You vary the thickness of a film with (110) faces for NiPt (P4/mmm) until its mean nearest-neighbour distance comes to 2.529 Å within 0.005 Å. The calculations run in SevenNet 0.13.0 with SevenNet-l3i5. For this task, you pick your runs from 3.8, 7.7, 11.5 and 15.4 Å and from nothing else.

The first run, at 11.5 Å, gives 2.620 Å.

This lies too high. To learn which way the value moves, a second run at 7.7 Å follows, giving 2.615 Å.

The direction is right and the step too small. A run at 3.8 Å, further on, gives 2.531 Å.

The value is within the tolerance, and the search ends after three runs.